This search finds the biaxial strain in the (001) plane for which the density of ScZrGa2 (Pmmm) equals 6.020 g/cm³ within 0.010 g/cm³. Calculations: MACE-MPA-0, MACE. Calculations exist for -2, -1, 0, +1 and +2 % and for no other settings.

We start at 0 %. The result is 6.079 g/cm³. The value so far is too high. Since stretching a crystal usually lowers its density, the next setting is +2 %. It gives 5.945 g/cm³. The linear estimate is about +0.9 %. We use +1 %, the nearest setting, and obtain 6.015 g/cm³. This is within the tolerance, so the search ends.

Below is the full list of runs, in the order they were made.

```
strain (%),density (g/cm³)
0,6.079
2,5.945
1,6.015
```